Among 13 crystals that contain silver, I looked for one with a bulk modulus of 70.7 GPa, within 7.0 GPa, calculating one at a time with PET-OMAD-S in UPET 0.3.1. For each candidate, the volume per atom is known from previous calculations:

| candidate | structure | volume per atom (Å³) |
|---|---|---|
| AgHgPS3 | Cc | 20.99 |
| AgMo | P4/nmm | 16.18 |
| AgMo3 | P2/m | 15.57 |
| TaAgW3 | Cm | 16.16 |
| Ag3Pb3AsP2 | P-6 | 21.24 |
| Ti2Ag | I4/mmm | 16.53 |
| KYAg10 | P6/mmm | 20.20 |
| Na4Ag4TeSe2S | I4mm | 21.66 |
| AlGaAg2Se4 | I-4 | 24.18 |
| Al3InAg4 | P-6m2 | 17.04 |
| AgI | zinc blende | 33.76 |
| Ag3PdSn4 | P2/m | 21.72 |
| HfAgSi2 | P4/nmm | 16.25 |

Earlier results for crystals that contain silver show that those with a larger volume per atom mostly have a lower bulk modulus, so I used that to guide the choice. TaAgW3 came first and gave 240.3 GPa. To bring the value down, I chose AlGaAg2Se4, with a larger volume per atom of 24.18 Å³, and it gave 58.0 GPa. A straight line through the last two results puts the target at a volume per atom of about 23.62 Å³. Of the candidates left, Ag3PdSn4 comes nearest (21.72 Å³), and it gave 74.7 GPa. That puts it within the tolerance, so I stopped the search with this crystal.